Dependence of the band gap of MoSeS (P-6m2) on pressure

Calculations with PBE+D3(BJ) in GPAW 26.7.0 were used to establish at which pressure the band gap of MoSeS (P-6m2) comes to 0.603 eV, with a tolerance of 0.005 eV. Only the settings 0, 1, 2 and 3 GPa can be used for the runs.

At 0 GPa, the first calculation yielded 0.650 eV. The first run was made at the extreme end of the available settings, and its result was too high. Only settings on one side therefore remain, and 1 GPa was taken next. It gave 0.646 eV. This moved towards the target without reaching it. Continuing in the same direction, 3 GPa gave 0.550 eV. A straight line through the last two runs reaches the target at about 1.9 GPa. The nearest available setting, 2 GPa, gave 0.603 eV. The required value of 0.603 eV is reproduced within the tolerance. No further settings were tried.